At what pressure does the elastic constant C12 of CoSi (P2_13) reach 148.78 GPa within 0.70 GPa? Runs with PET-OMAD-S in UPET settle this. Calculations are available only at 0, 1.5, 3 and 4.5 GPa, so the answer must be chosen from these settings.

The search begins at 3 GPa with a value of 158.06 GPa. With the value above the target and no slope available from one run, a second run is made at 4.5 GPa, giving 162.60 GPa. From a linear estimate based on the last two runs, the target should lie near −0.1 GPa. The run at 0 GPa, the nearest available setting, gives 148.87 GPa. This agrees with the target of 148.78 GPa within the tolerance, so the search ends after three runs.